# Data on SnO2 (rutile): biaxial strain in the (100) plane and the resulting volume per atom

The volume per atom of SnO2 (rutile) is to be brought to 11.90 Å³, within 0.02 Å³, by adjusting the biaxial strain in the (100) plane. Each setting is calculated with HSE06 using the unnamed code. Calculations are available only at the following settings: -3.6, -2.4, -1.2 and 0 %.

Starting at 0 %, the result is 12.02 Å³. The next run uses −1.2 % and gives 11.91 Å³. This choice follows from the value so far being too high, since stretching a crystal usually gives it more volume. This value is acceptable, being within the tolerance, and the search concludes with two runs in all.